The goal is to find, among 11 crystals that contain gallium, a crystal whose mean nearest-neighbour distance is 2.481 Å to within 0.030 Å. The mean nearest-neighbour distance was computed with TPSS in VASP, candidate by candidate.

Known mean atomic mass for all candidates:

```
candidate           mean atomic mass (u)
Ga3InAs4 (P3m1)                     78.0
AlGaIn4Sb6 (Cm)                    107.2
MgGaAgPt (F-43m)                    99.2
GaBPN (P3m1)                        31.4
Ga3As2N5 (I-4m2)                    42.9
LiGaO2 (I4_1/amd)                   27.2
GaSb (zinc blende)                  95.7
GaP (zinc blende)                   50.3
GaInO3 (C2/m)                       46.5
GaAs (zinc blende)                  72.3
GaN (zinc blende)                   41.9
```

Looking at earlier results for crystals that contain gallium, those with a higher mean atomic mass tend to have a larger mean nearest-neighbour distance. I used that to pick candidates. The first candidate is LiGaO2, and its mean nearest-neighbour distance comes out at 1.977 Å. That's too low, so next is a crystal with a higher mean atomic mass: GaAs, at 72.3 u. It gives 2.474 Å. GaAs comes out at 2.474 Å, which is close enough to 2.481 Å. The search took two runs.